At which pressure does the volume per atom of Al3AsP2 (P3m1) come to 20.739 Å³, within 0.050 Å³? This is determined with PBEsol in Quantum ESPRESSO. The accessible settings are limited to 0, 1, 2 and 4 GPa.

We start at 0 GPa, which gives 21.221 Å³. 1 GPa is chosen next because the value is too high and pressure lowers the volume per atom. It gives 20.969 Å³. A linear estimate from the last two runs puts the target at about 1.9 GPa. The nearest setting available is 2 GPa, which gives 20.732 Å³. The result matches the target of 20.739 Å³ within tolerance, and no further runs are needed.